At what biaxial strain in the (100) plane does the band gap of AlGaAsP (Pmm2) reach 2.04 eV, to within 0.02 eV? We answer this with TASK calculations in VASP 6.6.1. Structural relaxation was carried out earlier with PBEsol and not repeated for these calculations. Calculations are available only at 0, +0.75, +1.5 and +2.25 %, so the answer has to be one of these settings.

The first run, at 0 %, gives 2.09 eV.

Starting from the end of the range gave a value that was too high. That leaves settings on one side only. With +1.5 % the result is 1.94 eV.

A linear estimate based on the last two results gives about +0.50 %. The closest setting available is +0.75 %, and there the result is 2.04 eV.

Since this is within the tolerance of the target value, the search is complete after three runs.